**Target minimum optical phonon frequency of BaF2 (fluorite): scan over biaxial strain in the (001) plane**

Calculations with PBEsol in VASP 6.6.1 were run for BaF2 (fluorite) to find the biaxial strain in the (001) plane giving a minimum optical phonon frequency of 191.3 cm⁻¹, within 0.7 cm⁻¹. Runs were limited to -3, -2, -1 and 0 %, and the answer was sought among these settings only.

The first run, at 0 %, gave 182.1 cm⁻¹. The opening run sat at one end of the range of settings, and its result was too low. That left settings on one side only, and the run at -1 % that followed gave 186.9 cm⁻¹. A straight line through the last two runs reached the target at about -1.9 %. The nearest available setting was -2 %, which gave 191.3 cm⁻¹. This was within the tolerance, and the search ended there.